At which thickness of a film with (10-10) faces does the ionisation energy of ZnTe (wurtzite) come to 5.18 eV, within 0.01 eV? Calculations with PBE in VASP answer this. Calculations can be run only at the following settings: 3.8, 7.5, 11.3 and 15.1 Å.

At 7.5 Å, the first calculation gives 5.25 eV.

That is above the target, but one point does not tell which way to go. A run at 11.3 Å gives 5.20 eV.

Going the same way, further than before, the run at 15.1 Å gives 5.18 eV.

That is within the accepted range of the target, so the search finishes here.

The runs discussed so far are summarized below, in the sequence in which they were performed.

| thickness (Å) | ionisation energy (eV) |
|---|---|
| 7.5 | 5.25 |
| 11.3 | 5.20 |
| 15.1 | 5.18 |